At which pressure does the lattice parameter b of AlB7N8 (Cm) reach 2.5595 Å, within 0.0004 Å? Calculations with PBE+D3(BJ) in VASP answer this. Runs can be made at 0, 1, 2 and 4 GPa only.

The search starts at 4 GPa. This gives 2.5550 Å. The last result was too low. In general, pressure usually shortens the lattice parameters. This led to 1 GPa as the next setting, with a result of 2.5614 Å.

The last two runs define a straight line. It meets the target at about 1.9 GPa. The next run is at 2 GPa, the nearest setting. The result is 2.5593 Å. The result lies within the tolerance. No further runs were needed.